Screening crystals that contain scandium by volume per atom

Which of 11 crystals that contain scandium has a volume per atom of 13.1 Å³, within 0.4 Å³? The volume per atom is calculated for one candidate at a time with PET-OMAD-S in UPET 0.3.1.

For all candidates the mean atomic mass is known in advance.

| candidate | mean atomic mass (u) |
|---|---|
| ScAl3N4 (Pm) | 23 |
| YScNi2Bi2 (P-4m2) | 112 |
| Sc3C2I (P-3m1) | 48 |
| Sc2Al3In3N8 (Cmm2) | 39 |
| ScTaGa2As2 (F222) | 86 |
| Sc2O3 (R-3c) | 28 |
| ScCo2Si2 (I4/mmm) | 44 |
| La2ScIn9 (P-3m1) | 113 |
| Y2ScGaN4 (R3m) | 44 |
| Sc2Si (P6_3/mmc) | 39 |
| YScAl2In2N6 (C2) | 42 |

Earlier results on crystals that contain scandium give a trend. Where the mean atomic mass is higher, the volume per atom is mostly larger. The choice of candidate follows it.

The search starts with Sc3C2I, whose volume per atom is 16.4 Å³. The result is above the target, so a crystal with a lower mean atomic mass comes next. This is ScAl3N4, with 23 u. Its result is 11.3 Å³. A straight line through the last two results reaches the target at a mean atomic mass near 32 u. The closest candidate still left is Sc2O3 (28 u), which gives 11.5 Å³. The result is below the target, so a crystal with a higher mean atomic mass comes next. This is Sc2Al3In3N8, with 39 u. Its result is 13.1 Å³. This is the crystal sought. The search took four runs.